**Selecting from crystals that contain gallium a crystal with a required effective electron mass**

Out of 12 crystals that contain gallium, I looked for one with an effective electron mass of 0.38 mₑ, within 0.01 mₑ. Each candidate was calculated in turn using r2SCAN+rVV10 in VASP. All structures had first been relaxed with PBE+D3(BJ), and these relaxed structures were then used for the calculations. For each of the candidates, the minimum direct gap is known from previous calculations. These values are given below.

```
candidate,structure,minimum direct gap (eV)
GaIn5Te2Se4,Cm,0.5
Al2GaBN4,Cm,3.5
Ga2TeSe,P-6m2,0.5
GaIn3TeSe3,P3m1,0.6
GaB5Sb3N3,C2,1.0
Ga8TeSe7,P3m1,0.9
GaInSe2,P6_3mc,0.8
GaIn3Se4,P3m1,0.7
GaBPN,P-6m2,1.1
Ga2InSe2S,Cm,1.2
Ga6In2TeSe7,P3m1,0.8
GaIn3Te2Se2,P3m1,0.6
```

Previous results indicate that, for crystals that contain gallium, those with a larger minimum direct gap tend to have a larger effective electron mass as well. I used this to select the candidates.

For the first candidate, GaIn5Te2Se4, the effective electron mass is 0.09 mₑ.

Since the result is too low, I moved to GaBPN, whose minimum direct gap is larger at 1.1 eV, and this gives 0.25 mₑ.

The result falls short of the target, so Ga2InSe2S was chosen for its larger minimum direct gap (1.2 eV). It gives 0.14 mₑ.

This is further from the target than before, despite the minimum direct gap of Ga2InSe2S, so the minimum direct gap alone cannot guide the search. I carried on nonetheless. Since the result is too low, I moved to Al2GaBN4, whose minimum direct gap is larger at 3.5 eV, and this gives 0.38 mₑ.

The result is within the tolerance of the target, which means this is the crystal being looked for. The search took four runs.